The search described below seeks the pressure at which Cu5Au5Sn2 (P2) has a lattice parameter b of 4.608 Å, within 0.005 Å, with every run done with HSEsol in the unnamed plane-wave code. Runs are available at 0, 2.5, 5, 7.5 and 10 GPa and at no other settings, which means the setting in question can only be one of these.

A first calculation at 0 GPa yields 4.658 Å. It is known that pressure usually shortens the lattice parameters. With the current value too high, this pointed the search toward 5 GPa, and the run there gave 4.606 Å. Since the value is within the tolerance, the search ends at this run, having used two runs in total.